Which biaxial strain in the (11-20) plane yields the wanted strain normal to the plane in AgPd (P3m1)

Which biaxial strain in the (11-20) plane gives AgPd (P3m1) a strain normal to the plane of -2.256 %? A deviation of up to 0.300 % is accepted. The strain normal to the plane is calculated with EAM in LAMMPS 22 Jul 2025. The choice of setting is limited to -2.4, -1.2, +1.2 and +2.4 %.

Start at -2.4 %. This gives 3.264 %.

The result is too high, and a crystal that is stretched in a plane usually gets thinner across it. So -1.2 % is the next setting. It yields 1.410 %.

A straight line through the last two results points to +1.2 %. The nearest setting we can use is +1.2 %. It gives -1.144 %.

By a linear estimate, the target lies at about +2.2 %. The closest available setting is +2.4 %, and it gives -2.112 %.

The target is -2.256 %, and this result lies within the tolerance. We stop here.